We want the mean nearest-neighbour distance of Cd6TeSe2S3 (P4/mmm) to be 2.75 Å, give or take 0.01 Å. The setting we change is the pressure. Each run is a CHGNet 0.3.0 calculation in the chgnet package. Pick from 0, 2, 4, 6 and 8 GPa. Those are the only settings we can run.

The first try is at 0 GPa, and it gives 2.77 Å. The last value was too high. Since pressure usually brings the atoms closer together, the right move is toward 4 GPa. The result there is 2.72 Å.

Draw a straight line through the last two results. It hits the target near 1.6 GPa. We run at 2 GPa, the closest setting we have, and get 2.74 Å. The search ends here, after three runs, since this result meets the target within the tolerance.